This section searches 9 single layers that contain selenium for one with a minimum direct gap of 0.733 eV, within 0.030 eV, calculating one candidate at a time with LDA in Quantum ESPRESSO 7.5.

The table below lists the mean nearest-neighbour distance of each candidate, taken from earlier calculations.

```
candidate  mean nearest-neighbour distance (Å)
Pb2TeSe                                  2.920
BiSbSe3                                  2.825
WSe2                                     2.519
SnSeS                                    2.596
Bi2Se3                                   2.865
SnSe2                                    2.689
WMoSe4                                   2.503
Al2TeSe                                  2.528
Y2TeSe2                                  2.840
```

For single layers that contain selenium, earlier results point to a trend: a larger mean nearest-neighbour distance mostly comes with a smaller minimum direct gap. The choice of candidates follows it. First comes WMoSe4, whose minimum direct gap comes out as 1.586 eV. Since the result is too high, the next candidate has a larger mean nearest-neighbour distance. Bi2Se3, with 2.865 Å, gives 1.225 eV. Too high. Moving to a larger mean nearest-neighbour distance, the next choice is Pb2TeSe (2.920 Å), which yields 0.741 eV. With this crystal found, the search is complete after three runs.